# Screening crystals that contain aluminium for a target Debye temperature

To find which of 9 crystals that contain aluminium reaches a Debye temperature of 625 K, to within 20 K, the candidates go through rev-vdW-DF2 calculations in VASP one at a time.

The following table lists the volume per atom of the candidates, known from earlier calculations.

| candidate | structure | volume per atom (Å³) |
|---|---|---|
| AlGaSbP | Pmm2 | 24.83 |
| AlGaSbAs | Pmm2 | 26.40 |
| AlSb | wurtzite | 29.85 |
| AlIr | CsCl type | 13.58 |
| KNaAl2Te4 | I422 | 30.30 |
| Ta3AlC | Pm-3m | 15.62 |
| AlNi | CsCl type | 11.91 |
| AlBAsN | Amm2 | 16.46 |
| AlN | wurtzite | 10.54 |

A pattern from earlier results for crystals that contain aluminium helps here: those whose volume per atom is larger mostly have a Debye temperature that is lower. We begin with AlBAsN. Its Debye temperature comes out as 404 K. The value is below the target, so the next choice is AlNi, with a smaller volume per atom of 11.91 Å³, and it gives 510 K. Since the result is too low, the search turns to AlN, whose volume per atom is smaller at 10.54 Å³. Its result is 928 K. With a target of 625 K, the search comes up empty. Judging by the results and the rule that shaped the search, a suitable crystal would need a volume per atom between 10.54 Å³ and 11.91 Å³. Among the candidates not yet tried, none lies in that band. The nearest result remains that of AlNi, at 510 K.